This search addresses the biaxial strain in the (0001) plane at which GaCuS2 (R-3m) attains an in-plane stress of 3.09 GPa (tolerance 0.60 GPa), using VASP 6.6.1 at the r2SCAN level. The accessible settings were limited to -3, -1.5, +1.5 and +3 %, and no intermediate values were considered.

At +3 %, a value of 5.49 GPa is obtained. -1.5 % was tried next, because the value so far was too high and more stretching needs more tensile stress. It gave -3.10 GPa. From a straight line through the two most recent results, the target is expected at about +1.7 %. At +1.5 %, the nearest available setting, 2.92 GPa is obtained. The target of 3.09 GPa is thus met within the tolerance, and no further runs were required.